We want a crystal with a band gap of 4.9 eV, to within 0.2 eV, from a list of 15 crystals of four elements. The calculations, with PW91 in SIESTA, go one candidate at a time. Before these calculations, each structure was relaxed with another method, PBE.

We already know the mean atomic mass of all candidates. The table lists it.

```
candidate   structure  mean atomic mass (u)
Sr2ZrMnO6      P4/mmm                  41.7
GaInTeSe       P4/mbm                  97.8
AlGa5In2N8       P3m1                  44.8
Ba2TiSnO6      P4/mmm                  53.7
Sr2ZrHfO6      P4/mmm                  54.1
La2NiSiO6         P-1                  46.1
BaSrHf2O6       Fm-3m                  67.8
MgSc2Si2O8      P-3c1                  23.0
SrHfAl2O6        Imm2                  41.6
Mn2In8CuAu       P422                 107.4
Fe2NiCuPt4     P4/mmm                 126.8
TiTaPb2O6      P4/mmm                  73.9
BaHfAl2O6        Imm2                  46.6
MnFeNiPd         Pmmm                  69.0
VCr2AlO6           R3                  27.8
```

In earlier results for crystals of four elements, the mean atomic mass and the band gap have mostly moved in opposite directions, so that a higher mean atomic mass meant a smaller band gap. The search follows this trend.

The calculation for Sr2ZrHfO6, the first candidate, gives 3.3 eV.

Since the value falls short, the search moves to VCr2AlO6, whose mean atomic mass of 27.8 u is lower. It gives 0.2 eV.

Contrary to what the mean atomic mass suggested, VCr2AlO6 takes the result further from the target. The rule of thumb has its limits, and we carry on. To bring the value up toward the target, we take MgSc2Si2O8, with a lower mean atomic mass of 23.0 u. Its result is 4.8 eV.

This is close enough to the target of 4.9 eV, so this crystal is the one the search was looking for, found after three runs.